The Fermi velocity of TaRu (P4/mmm) should come to 4.891 ×10⁵ m/s (tolerance 0.040 ×10⁵ m/s). The biaxial strain in the (001) plane is varied, and each setting is calculated with PBEsol in FLEUR MaX-R8.1. Structures used here were first relaxed at the PBE level. The available settings are -2, -1, 0, +1 and +2 %, and no others can be run.

Beginning with -2 %, the value comes out at 5.104 ×10⁵ m/s. Too high on the first run, which already used an extreme setting. The remaining choices all lie on one side. Trying -1 %: 5.023 ×10⁵ m/s. Straight-line estimate: +0.6 %. The run at +1 %, nearest to it, yields 4.615 ×10⁵ m/s. A straight line through the last two runs reaches the target at about -0.4 %. The nearest available setting is 0 %, which gives 4.884 ×10⁵ m/s. Close enough to 4.891 ×10⁵ m/s. Stopped after four runs.